## Which of the crystals that contain silver has the band gap we need

Among 12 crystals that contain silver, the aim was to find one whose band gap is 1.28 eV, give or take 0.08 eV. Each candidate was calculated in turn with r2SCANh, using VASP 6.6.1. The structures had already been relaxed with r2SCAN before any of these calculations.

The table below lists each candidate together with its mean atomic mass, known beforehand.

```json
[
  {"candidate": "AgNbO3 (R-3)", "mean atomic mass (u)": 49.75},
  {"candidate": "Ba2CuAg3O4 (C2/m)", "mean atomic mass (u)": 72.58},
  {"candidate": "Ag2SnTe3 (Cmc2_1)", "mean atomic mass (u)": 119.54},
  {"candidate": "Ag2O (Pn-3m)", "mean atomic mass (u)": 77.25},
  {"candidate": "TlAgS (Pnma)", "mean atomic mass (u)": 114.77},
  {"candidate": "TlAgTe (Pnma)", "mean atomic mass (u)": 146.62},
  {"candidate": "AgSbO3 (R-3)", "mean atomic mass (u)": 55.53},
  {"candidate": "In2CuAgTe2Se2 (C2)", "mean atomic mass (u)": 101.77},
  {"candidate": "Ag3AsS4 (I-42m)", "mean atomic mass (u)": 65.85},
  {"candidate": "Ag2HgI4 (P-42m)", "mean atomic mass (u)": 131.99},
  {"candidate": "AgBSe2 (I-42d)", "mean atomic mass (u)": 69.16},
  {"candidate": "Ag2SiTe3 (Cmc2_1)", "mean atomic mass (u)": 104.44}
]
```

Within crystals that contain silver, earlier results point to a smaller band gap for those with a higher mean atomic mass in most cases, so I used that as a guide.

AgNbO3 was calculated first and gave a band gap of 3.53 eV. That is too high, so the next candidate had a higher mean atomic mass: Ag2SnTe3, at 119.54 u. It gave 0.68 eV. Drawing a straight line through the two latest results gives about 104.85 u for the mean atomic mass. Ag2SiTe3, at 104.44 u, is the nearest of the remaining crystals, and its result was 1.31 eV. This crystal fits the target, so no further candidates needed checking.